**Thickness of a film with (010) faces as a means to set the mean nearest-neighbour distance of LaAu (Cmcm)**

This search seeks the thickness of a film with (010) faces at which the mean nearest-neighbour distance of LaAu (Cmcm) equals 3.0922 Å within 0.0020 Å, computed with PBEsol in VASP 6.6.1. The accessible settings are restricted to 5.7, 11.4, 17 and 22.7 Å.

The run at 22.7 Å returns 3.0971 Å. The opening run at an extreme setting came out too high, which leaves settings on one side only. At 11.4 Å, the value is 3.0866 Å. Bracketed by 11.4 Å and 22.7 Å, the target calls for a run at 17 Å, which yields 3.0927 Å. This is within tolerance of the target, and no further runs are needed.